## Search among crystals of space group P3m1 for a given bulk modulus

Target: bulk modulus of 87.6 GPa, within 6.0 GPa, among 11 crystals of space group P3m1. Method PET-OMAD-S, program UPET 0.3.1, one candidate per run.

The table below lists the mean nearest-neighbour distance for each candidate, as obtained in earlier calculations.

\begin{tabular}{lr}
\hline
candidate & mean nearest-neighbour distance (Å) \\
\hline
Ga2BSb3 & 2.45 \\
Al3Ga5As5P3 & 2.41 \\
TaWGe & 2.66 \\
Si5Ge4Sn3 & 2.46 \\
AlWCN & 1.95 \\
AlInBi2 & 2.80 \\
Si2Sn3Pb3 & 2.75 \\
AlIn5Sb4As2 & 2.69 \\
Cu4SeS3 & 2.23 \\
YAlO3 & 1.96 \\
TiTaNb2C2 & 2.16 \\
\hline
\end{tabular}

For crystals of space group P3m1, a larger mean nearest-neighbour distance has mostly been found together with a lower bulk modulus in earlier results. The next candidate was selected on this basis. First run, Si2Sn3Pb3: bulk modulus 40.1 GPa. This is too low, so a crystal with a smaller mean nearest-neighbour distance is taken next: Si5Ge4Sn3, with 2.46 Å. It gives 63.4 GPa. The target corresponds, by a straight line through the two latest results, to a mean nearest-neighbour distance of about 2.16 Å. TiTaNb2C2 is closest at 2.16 Å. It gives 184.2 GPa. From a straight line through the latest two points, a mean nearest-neighbour distance of about 2.40 Å is expected. Al3Ga5As5P3 (2.41 Å) is calculated next: 69.2 GPa. Below target, hence a candidate with a smaller mean nearest-neighbour distance: Cu4SeS3 (mean nearest-neighbour distance 2.23 Å) gives 88.5 GPa. This result meets the target of 87.6 GPa, so the crystal sought has been found, after five runs.